Which strain along [010] under uniaxial stress gives ZrTiSe4 (P2/m) the wanted volume per atom

This entry tracks a search over strain along [010] under uniaxial stress for ZrTiSe4 (P2/m). The target is a volume per atom of 23.25 Å³ within 0.02 Å³, and each run uses r2SCAN+D3(BJ) in the unnamed plane-wave code. We can run at -3, -2, -1 and 0 %, with nothing in between.

At 0 %, the first calculation returns 23.68 Å³.

Current result is too high, and stretching a crystal usually gives it more volume. That points to -1 %, which comes out at 23.54 Å³.

The target should fall at about -3.1 %, going by a straight line through the last two runs. -3 % is the nearest available choice and gives 23.25 Å³.

Close enough to 23.25 Å³. Done after three runs.